Search over strain along [010] under uniaxial stress for a target density in HfTiGe2O8 (Pmm2)

At which strain along [010] under uniaxial stress does the density of HfTiGe2O8 (Pmm2) come to 6.151 g/cm³, within 0.005 g/cm³? We answer this with calculations using PBE+D3(BJ) in VASP. We restrict the calculations to the settings 0, +1, +2 and +3 %, since the setup admits no others.

We begin with a run at 0 %. It gives 6.183 g/cm³.

So far the value is too high. We know that stretching a crystal usually lowers its density. The next run therefore uses +1 % and returns 6.148 g/cm³.

The value falls within the tolerance. We stop the search.

We interpolate between the runs and find 6.151 g/cm³ at about +0.91 %.